For SnS2 (CdI2 type) I look for the share of S replaced by Se that brings the band gap to 0.308 eV within 0.040 eV. The runs are PBE+D3(BJ) calculations done in CP2K. The available settings are limited to 0, 16.7, 66.7, 83.3 and 100 %. No other settings can be run.

I start at 0 % and obtain 0.910 eV. I began at an extreme setting, and the value came out too high. That leaves the settings on a single side, and of these I take 16.7 % next. The result is 0.775 eV.

A straight line through the last two runs reaches the target at about 74 %. The nearest setting available is 66.7 %, which gives 0.403 eV. A linear estimate from the last two runs puts the target near 79 %. I run at 83.3 %, the closest available setting, and get 0.309 eV. This result lies close enough to 0.308 eV, and the search ends after four runs.

For reference, here are all the runs described so far, in the order they were made.

```json
[
  {"share replaced (%)": 0, "band gap (eV)": 0.910},
  {"share replaced (%)": 16.7, "band gap (eV)": 0.775},
  {"share replaced (%)": 66.7, "band gap (eV)": 0.403},
  {"share replaced (%)": 83.3, "band gap (eV)": 0.309}
]
```